This search looks for the strain along [0001] under uniaxial stress that brings the volume per atom of TiS (WC type) to 14.963 Å³ within 0.010 Å³. All runs use PBE in GPAW. The available settings are -2, -1, 0, +1 and +2 %, and runs at settings in between are not possible.

At 0 %, the first result is 14.902 Å³.

So far the result is too low. It is known that stretching a crystal usually gives it more volume. Following this, the search moves to +1 % and obtains 14.966 Å³.

This meets the target: at +1 % the value is 14.966 Å³, after two runs.